The mean nearest-neighbour distance of GaInP2 (P3m1) depends on the pressure. Using LDA in CP2K 2026.2, we search for the setting that brings it to 2.3907 Å, within 0.0007 Å. The setup permits calculations at 0, 0.5, 1 and 1.5 GPa, and no other values can be chosen.

The first run, at 1.5 GPa, gives 2.3763 Å. The value obtained so far is too low. Since pressure usually brings the atoms closer together, the next run uses 1 GPa, which gives 2.3809 Å.

A linear estimate from the last two runs places the target near −0.07 GPa. We therefore run at 0 GPa, the closest setting available, and obtain 2.3906 Å. The result falls within the tolerance, and the search stops after three runs.